We sought the pressure at which the mean nearest-neighbour distance of AlB2As3 (P-6m2) reaches 2.041 Å, within 0.002 Å, using LDA calculations in the unnamed plane-wave code. Runs can be carried out only at 0, 2, 4, 6 and 8 GPa, with no intermediate settings.

The search starts at 6 GPa with a result of 2.049 Å.

It is known that pressure usually brings the atoms closer together. As the value reached so far is too high, the search moves to the side this points to, where 8 GPa gives 2.041 Å. This value is within the tolerance, so the search ends after two runs.